At which strain along [1-100] under uniaxial stress does the uniaxial stress of Ba2SrTi3O9 (P3m1) reach 2.88 GPa? A deviation of 0.40 GPa is allowed. The runs use MACE-MPA-0+D3(BJ) in MACE. The settings at which a calculation may be performed are restricted to -2, -1, +1 and +2 %.

At +1 %, the first run yields 1.76 GPa. So far the result was too low. It is known that more stretching needs more tensile stress. That pointed to +2 % as the next setting. The run gave 2.88 GPa. The target is met within the tolerance. That ends the search after two runs.